We look for the strain along [001] under uniaxial stress at which ZnO (P4_2/mnm) has a maximum zone-centre phonon frequency without LO shift of 544.0 cm⁻¹. A deviation of up to 1.0 cm⁻¹ is accepted. The calculations use SevenNet-l3i5 in SevenNet. Runs can be carried out at -1, 0, +1 and +2 % and at no other settings.

The search starts at -1 %. The result is 546.9 cm⁻¹. With the starting setting at the edge of what is available and its result above the target, the search can only proceed in one direction. It moves to 0 %, where the calculation returns 541.6 cm⁻¹. The search ends without a match. The target 544.0 cm⁻¹ falls between the results of the neighbouring settings -1 % and 0 %. Neither lies within the tolerance. The best of the two is 0 %, at 541.6 cm⁻¹. Interpolating linearly, the target would be reached near -0.5 %.